At which thickness of a film with (110) faces does the electron affinity of LiF (rock salt) reach 1.095 eV, within 0.001 eV? Calculations with PBE in VASP 6.6.1 answer this. Runs could be performed at 4.3, 7.2, 10.1 and 12.9 Å and at no other settings.

A first calculation at 7.2 Å gives 1.113 eV.

With the result too high and no direction yet known, a second run is made at 10.1 Å, giving 1.095 eV.

Since this is within the tolerance of the target value, the search was complete after two runs.